The goal is a strain normal to the plane of -1.16 % for CdS (zinc blende), within 0.20 %. We vary the biaxial strain in the (111) plane and calculate each setting with PBE in VASP. We can run the calculations only at -3, -1.5, +1.5 and +3 %.

Our first run uses -1.5 % and returns 1.27 %.

With the value too high, we turn to +3 %, because a crystal that is stretched in a plane usually gets thinner across it. This run gives -2.42 %.

A straight line through the last two runs reaches the target at about +1.5 %. The nearest available setting is +1.5 %, which gives -1.23 %.

With this result inside the tolerance, the search is complete.